### Crystals that contain lithium screened for formation energy

The task is to find, among 13 crystals that contain lithium, one with a formation energy of -1.82 eV/atom, within 0.10 eV/atom. Candidates are calculated one by one with PBEsol in VASP.

The volume per atom of every candidate has been calculated before. These values appear in the table.

| candidate | volume per atom (Å³) |
|---|---|
| Li3NbTe3Se (R3m) | 33.0 |
| LiGaHg2Te4 (I-4) | 31.6 |
| Ca3LiRuO6 (R-3c) | 11.8 |
| CaLi2PbO4 (I-42m) | 12.3 |
| LiSrH3 (cubic perovskite) | 10.6 |
| Li6VPO8 (Pm) | 10.1 |
| Li3MgCd4 (P-4m2) | 18.5 |
| LiInSn2O6 (R3) | 12.0 |
| Li2CdPb (Heusler) | 19.1 |
| LiSiBO4 (I-4) | 9.5 |
| NaLi4F5 (I4/mmm) | 9.1 |
| Li16TaNbP8O (R3) | 15.7 |
| LiAuPbN2 (P-4m2) | 14.8 |

The choice is guided by earlier results. For crystals that contain lithium, a larger volume per atom mostly means a higher formation energy.

1. First comes NaLi4F5. The calculated formation energy is -2.88 eV/atom.
2. Below target. We move to a larger volume per atom and calculate Li16TaNbP8O, at 15.7 Å³. This gives -0.82 eV/atom.
3. By a linear estimate, the target corresponds to a volume per atom of about 12.5 Å³. Among those left, CaLi2PbO4 (12.3 Å³) is closest. The calculation gives -1.88 eV/atom.

Its result lies within the tolerance of the target value, -1.82 eV/atom. This crystal is the one sought.